The target is a density of 6.28 g/cm³, with a tolerance of 0.10 g/cm³, and the candidates are 9 crystals of space group R-3m that contain selenium. Their density is calculated one by one with r2SCAN in VASP 6.6.1. For all candidates the mean atomic mass is available in advance, as shown below.

| candidate | mean atomic mass (u) |
|---|---|
| LaTlSe2 | 125.3 |
| HgSnSe2 | 119.3 |
| ScAuSe2 | 100.0 |
| Rb2PbSeSO6 | 53.2 |
| CdSnSe2 | 97.3 |
| ZnSnSe2 | 85.5 |
| Sc2GeTe2Se2 | 82.2 |
| CdPb3Te2Se2 | 143.4 |
| NaGaSe2 | 62.7 |

For crystals of space group R-3m that contain selenium, it is known from earlier results that the mean atomic mass and the density mostly rise together: those with a higher mean atomic mass tend to have a higher density. This served as a guide in choosing.

The first candidate is CdSnSe2, and its density comes out as 6.40 g/cm³. With the result too high, ZnSnSe2 is chosen next for its lower mean atomic mass of 85.5 u. It gives 6.21 g/cm³. This value meets the target within the tolerance, so this crystal is the one being looked for.